The share of Ga replaced by B at which ScAlGa2N4 (P3m1) attains a lattice parameter a of 3.2256 Å, within 0.0200 Å, is sought through calculations with r2SCAN in the unnamed code. Values exist only at 0, 16.7, 66.7, 83.3 and 100 %, with no intermediate settings.

Initially, at 16.7 %, the value is 3.1859 Å. This is too low, and the direction is not yet known, so a second run is made at 66.7 %, giving 3.0219 Å. A straight line through the last two runs reaches the target at about 5 %, and the nearest available setting, 0 %, gives 3.2370 Å. The search ends at 0 %, where the value of 3.2370 Å meets the target.